Goal: which of 11 crystals of space group R3 has a formation energy of −1.670 eV/atom, within 0.070 eV/atom? Formation energy calculated one candidate at a time, with HSE06 in the unnamed code. The table lists the volume per atom for each candidate. These values come from earlier calculations.

| candidate | volume per atom (Å³) |
|---|---|
| ZnCdSn2O6 | 11.8 |
| Nb3V3CoRh | 14.5 |
| TiZn2SnO6 | 10.9 |
| LiNb2AgO6 | 11.7 |
| Zn2GeSnO6 | 10.6 |
| Mg2SiGeSe6 | 21.7 |
| GdGa3O6 | 10.7 |
| Mg2GeSnS6 | 19.9 |
| LiTa2AgO6 | 11.6 |
| ZrTiZn2O6 | 10.9 |
| Zn4SiGe3O12 | 9.2 |

For crystals of space group R3, a larger volume per atom mostly goes with a higher formation energy. That is from earlier results. We use it to pick the next candidate.

Started with Mg2GeSnS6. Got −0.765 eV/atom.

Too high. Next comes Nb3V3CoRh, whose volume per atom is smaller at 14.5 Å³. Its result is −0.141 eV/atom.

Nb3V3CoRh moved away from the target, against the rule of thumb. So volume per atom is not all that counts. Search continues. Over target, so smaller volume per atom next. Candidate Zn4SiGe3O12, volume per atom 9.2 Å³. Result: −1.706 eV/atom.

This is the crystal we were looking for. The search ends.